The aim is the strain along the line at right angles to a shortest lattice vector under uniaxial stress giving W2MoS6 (single layer) a mean nearest-neighbour distance of 2.389 Å, within 0.001 Å, found by Stillinger-Weber calculations in LAMMPS. Values exist only at 0, +0.8, +1.6 and +2.4 %, with no intermediate settings.

The search starts at 0 %, with 2.385 Å. The value so far is too low. Since stretching a crystal usually moves its atoms apart, the next run uses +1.6 %, which gives 2.391 Å. A straight line through the last two runs reaches the target at about +1.07 %, and the nearest available setting, +0.8 %, gives 2.389 Å. This meets the target within the tolerance and concludes the search.

All runs are summarized below in the order in which they were carried out.

| strain (%) | mean nearest-neighbour distance (Å) |
|---|---|
| 0 | 2.385 |
| 1.6 | 2.391 |
| 0.8 | 2.389 |